# Which strain along [110] under uniaxial stress gives Cs3AlF6 (Fm-3m) the wanted uniaxial stress

Aim: find the strain along [110] under uniaxial stress at which Cs3AlF6 (Fm-3m) has a uniaxial stress of -0.22 GPa, within 0.02 GPa. Calculations with r2SCAN in the unnamed code. Only the following settings are open for runs: -1, -0.5, +0.5 and +1 %.

First run at +1 %: 0.21 GPa. With the value too high, -0.5 % is taken next, since more stretching needs more tensile stress. Obtained: -0.10 GPa. From a linear estimate through the last two points, the target lies at about -1.08 %. The nearest setting available is -1 %, which gives -0.22 GPa. That meets the target -0.22 GPa within tolerance. Search stopped after three runs.